Which of 15 crystals that contain selenium reaches a volume per atom of 23.4 Å³, within 0.6 Å³? We answer by computing candidates in turn with PET-OMat-S in UPET 0.3.1.

For guidance, the known mean atomic mass of each candidate appears below.

```
candidate,mean atomic mass (u)
TiSe (WC type),63.42
Cs3K3ZnSe4 (P6_3mc),81.57
NbV3Se8 (C2/m),73.12
Mg3SnPb2Se3S3 (Cm),78.26
MgCd2Se2S (Cmc2_1),73.19
Mg2Cd2TeSe3 (R3m),79.74
CaY2Te3Se (Pm),97.09
Zn4Cd4SeS7 (P3m1),63.41
Cd3Te2Se (Cm),111.90
Mg5Zn2Se7 (Immm),57.51
MgZn2CdSe4 (Cm),72.92
Sc2Cu2SeS3 (C2),49.02
Mg2Hg2TeSe2S (Pm),95.92
Zn4Cd4TeSeS6 (Fmm2),69.38
Pb2TeSe (Cm),155.24
```

Previous results on crystals that contain selenium indicate that the volume per atom is mostly larger where the mean atomic mass is higher. The search relies on this trend.

Our first candidate, Zn4Cd4TeSeS6, yields 24.6 Å³.

The result is too high. We therefore pick a crystal with a lower mean atomic mass: Zn4Cd4SeS7, at 63.41 u. It gives 23.6 Å³.

The target, 23.4 Å³, is thus met by this crystal. In total the search took two runs.